### Which biaxial strain in the (111) plane gives ZnSe (zinc blende) the wanted phonon-limited hole mobility at 300 K in the strained plane

This entry looks for the biaxial strain in the (111) plane at which ZnSe (zinc blende) has a phonon-limited hole mobility at 300 K in the strained plane of 74 cm²/(V s), within 5 cm²/(V s). The runs use PBEsol in Quantum ESPRESSO. The mobility also draws on other calculations: HSE06 bands from VASP, and GGA electron–phonon couplings from Quantum ESPRESSO. No setting other than -2, -1, 0, +1 and +2 % is open for a run.

The first calculation is done at -1 %. It gives 122 cm²/(V s). The value lies above the target. A second point is needed. At 0 %, the result is 77 cm²/(V s). The target is met at 0 %, where the value is 77 cm²/(V s).